This section follows a search among 14 crystals that contain mercury for a Debye temperature of 184.1 K, within 4.0 K, in which the candidates are calculated one at a time with PET-OMat-S in UPET.

The table below gives the volume per atom of every candidate, taken from earlier calculations.

| candidate | structure | volume per atom (Å³) |
|---|---|---|
| Cd2Hg2Te3Se | P3m1 | 35.1 |
| Mg5Hg2TeS6 | R3m | 25.6 |
| Cd4HgTe5 | Imm2 | 36.5 |
| CdHg3Se4 | P-43m | 30.6 |
| HgS | zinc blende | 27.0 |
| HgCdSe2 | P3m1 | 30.4 |
| ScVHg | I4mm | 19.2 |
| NaScInHg | P4/nmm | 23.3 |
| Mg4Hg2Te4SeS | C2 | 32.1 |
| CuAgHgSiTe4 | I-4 | 30.5 |
| HgAsSe2 | R-3m | 23.9 |
| GaAgHg2S4 | I-42m | 24.5 |
| ZnCd6HgSe8 | P1 | 29.2 |
| HgPdPtTe3 | C2/m | 25.5 |

Earlier results for crystals that contain mercury show that those with a larger volume per atom mostly have a lower Debye temperature. This guides the choice among the candidates.

A first calculation, for Mg5Hg2TeS6, gives 238.3 K. This is too high, so a crystal with a larger volume per atom comes next: Cd2Hg2Te3Se, whose volume per atom is 35.1 Å³. It gives 145.2 K. A linear estimate through the last two points gives a volume per atom of about 31.1 Å³ for the target. The remaining candidate closest to this is CdHg3Se4, with 30.6 Å³, and the calculation gives 154.7 K. This is too low, so a crystal with a smaller volume per atom comes next: ZnCd6HgSe8, whose volume per atom is 29.2 Å³. It gives 184.5 K. This is the crystal that was sought, and the search ends here.